### Matching a required density within a set of crystals that contain vanadium

The task is to pick out, from 12 crystals that contain vanadium, a crystal whose density is 7.175 g/cm³ within 0.200 g/cm³. Candidates are run one after another with LDA in CP2K.

Candidates with their known mean atomic mass:

| candidate | structure | mean atomic mass (u) |
|---|---|---|
| VMo3Te6S2 | Pmm2 | 97.38 |
| VMoGe4 | Cmme | 72.90 |
| V3Ga3N8 | P-6 | 33.86 |
| V3Bi2 | R-3m | 114.16 |
| VAl3 | I4/mmm | 32.97 |
| VBiAs2Br2 | Pmm2 | 94.93 |
| VCrP2 | Imm2 | 41.22 |
| V2Zn2O7 | C2/m | 31.33 |
| Y2VPO8 | I-4m2 | 32.31 |
| VN | WC type | 32.47 |
| NaVAgF6 | F-43m | 32.87 |
| VCuSeS | Pmm2 | 56.38 |

Earlier results for crystals that contain vanadium show that those with a higher mean atomic mass mostly have a higher density. Used this to choose the next candidate. Started with VN. Its density comes out at 6.591 g/cm³. The value is too low, so the next pick has a higher mean atomic mass. VCrP2, with 41.22 u, gives 5.648 g/cm³. Against the rule of thumb, VCrP2 ends up further from the target. Evidently the mean atomic mass alone does not decide it. Continuing the search. Result below target. Next candidate VCuSeS, whose mean atomic mass of 56.38 u is higher. It gives 4.940 g/cm³. The result for VCuSeS runs counter to the rule and away from the target, which shows the mean atomic mass is not all that matters. The search goes on. Going to a higher mean atomic mass because the value is too low: VBiAs2Br2, mean atomic mass 94.93 u, result 6.209 g/cm³. Too low, so next a crystal with a higher mean atomic mass: V3Bi2 (mean atomic mass 114.16 u), which gives 10.390 g/cm³. Linear estimate from the last two results: target near a mean atomic mass of 99.37 u. Closest remaining candidate is VMo3Te6S2 (97.38 u). Result: 7.105 g/cm³. This meets the target. Crystal VMo3Te6S2, result 7.105 g/cm³, total six runs.